### Finding the share of In replaced by Al that gives ScIn2N3 (Cc) the wanted lattice parameter c

The goal is a lattice parameter c of 6.39 Å for ScIn2N3 (Cc), within 0.04 Å. We change the share of In replaced by Al and calculate the lattice parameter c with PBE, using VASP. The available settings are 0, 25, 50, 75 and 100 %. No other values can be used.

We start at 25 %. The result is 6.58 Å. The result is above the target. To find the direction, we run at 50 %. This gives 6.37 Å. This is close enough to 6.39 Å. We stop after two runs.